The task is to find, among 12 crystals of three elements, a crystal with an effective electron mass of 0.369 mₑ, give or take 0.020 mₑ. Calculations with WC, carried out in SIESTA, are made for one candidate after another. Before the search begins, it helps to recall the band gap of each candidate, which earlier calculations have already provided. These values are given in the following table.

| candidate | structure | band gap (eV) |
|---|---|---|
| Mg5SeS4 | Cm | 2.85 |
| K4CdAs2 | R-3m | 0.70 |
| CaClF | P4/nmm | 5.71 |
| HfSiC2 | P3m1 | 1.19 |
| Na4HgSb2 | R-3m | 0.71 |
| CdSiO3 | R32 | 1.61 |
| ZnWO4 | P2/c | 2.81 |
| Zr3Si3N8 | R-3m | 0.94 |
| Ga5As3P2 | Imm2 | 0.85 |
| Al2InF9 | P-3m1 | 5.03 |
| MgSiO3 | C2/m | 4.31 |
| Sc5Ga2N7 | R-3m | 0.54 |

Since earlier results for crystals of three elements show that a larger band gap mostly goes with a larger effective electron mass, the band gap of each candidate serves as a guide in choosing which one to try. Our first calculation is for ZnWO4, and it returns an effective electron mass of 1.366 mₑ. That result is too high, so a crystal with a smaller band gap comes next: Sc5Ga2N7, whose band gap is 0.54 eV. It gives 0.370 mₑ. This is within the tolerance around the target of 0.369 mₑ, so the crystal sought has been found.